### Strain along [0001] under uniaxial stress as a means of setting the volume per atom of MgSnAs2 (R3m)

This page records a search for the strain along [0001] under uniaxial stress that brings the volume per atom of MgSnAs2 (R3m) to 27.66 Å³ (tolerance 0.05 Å³), using PBEsol as implemented in SIESTA 5.4.2. Calculations are available only at -3, -1.5, 0, +1.5 and +3 %.

A first calculation at 0 % gives a value of 28.15 Å³. So far the value is too high. It is known that stretching a crystal usually gives it more volume. The search therefore continues with -1.5 %, and the result is 27.91 Å³.

A linear estimate from the last two results places the target near -3.1 %, so the next run is made at -3 %, yielding 27.66 Å³. This meets the target: at -3 % the value is 27.66 Å³.

The complete set of runs, in the order in which they were made, is given in the following table.

```
strain (%),volume per atom (Å³)
0,28.15
-1.5,27.91
-3,27.66
```